## Targeting a specified strain normal to the plane in W4SeS7 (P3m1) through control of biaxial strain in the (0001) plane

The aim is to find the biaxial strain in the (0001) plane at which the strain normal to the plane of W4SeS7 (P3m1) reaches 0.169 %, within 0.030 %. This is determined by a series of PBE+D3(BJ) calculations in VASP. Within this study, a crystal can be evaluated at -1, -0.5, +0.5 and +1 % only.

Starting at -1 %, one obtains 0.340 %. The result up to this point is too high. Given that a crystal that is stretched in a plane usually gets thinner across it, the setting -0.5 % is examined next. It gives 0.166 %. With this result inside the tolerance, the search is complete after two runs.